Tuning the density of LaTe (rock salt) by share of Te replaced by S

At which share of Te replaced by S does the density of LaTe (rock salt) reach 5.77 g/cm³, within 0.05 g/cm³? PET-OMAD-S calculations in UPET are used to find out. Runs are restricted to 0, 33.3, 66.7 and 100 %, with no intermediate settings possible.

We start at 33.3 % and obtain 6.49 g/cm³.

The value is above the target. To see the direction of change, the next run is at 0 %, which gives 6.79 g/cm³.

Since the value moved away from the target, the search turns to the other side, at 66.7 %, which gives 6.15 g/cm³.

The last step went the right way but not far enough. Going further, to 100 %, gives 5.75 g/cm³.

This is within the tolerance, so the search ends after four runs.